Calculations with WC in SIESTA 5.4.2 determine the effective electron mass of 13 crystals of four elements, one at a time, until one comes to 0.100 mₑ, within 0.020 mₑ. Structures used here come from an earlier relaxation with r2SCAN. Earlier calculations give the band gap for every candidate, as listed below.

| candidate | structure | band gap (eV) |
|---|---|---|
| BaSrHf2O6 | Fm-3m | 3.550 |
| AlGaInAs3 | Imm2 | 0.498 |
| Cd4TeSe2S | Pmm2 | 0.347 |
| Y2GaInO6 | R3 | 2.737 |
| Zn6Te3Se2S | P3m1 | 0.560 |
| BaAg2SnS4 | I222 | 0.464 |
| Al2Ga3InP6 | Cm | 1.302 |
| Li8GeSnO8 | Amm2 | 3.282 |
| SiGeSn2O8 | Cmmm | 1.309 |
| Si4GePbN8 | Pm | 1.754 |
| YSc2InN4 | Pmm2 | 0.650 |
| CuAg5As2S8 | C2 | 0.369 |
| Al2In4As5P | P3m1 | 0.333 |

For crystals of four elements, earlier results link the band gap to the effective electron mass: where the band gap is larger, the effective electron mass is mostly larger. The choice of candidates follows this.

1. The search starts with YSc2InN4, which gives 0.253 mₑ.
2. The target lies below this value, so Al2In4As5P, at a smaller band gap of 0.333 eV, is calculated next: 0.033 mₑ.
3. Linear estimation places the target at a band gap near 0.430 eV. Among the candidates left, BaAg2SnS4 lies nearest, at 0.464 eV, and its result is 0.286 mₑ.
4. Too high, so the search moves to a smaller band gap. Cd4TeSe2S, with 0.347 eV, gives 0.056 mₑ.
5. With the value too low, the next candidate is CuAg5As2S8, with a larger band gap (0.369 eV). It yields 0.091 mₑ.

The search ends with this crystal, which meets the target of 0.100 mₑ after five runs.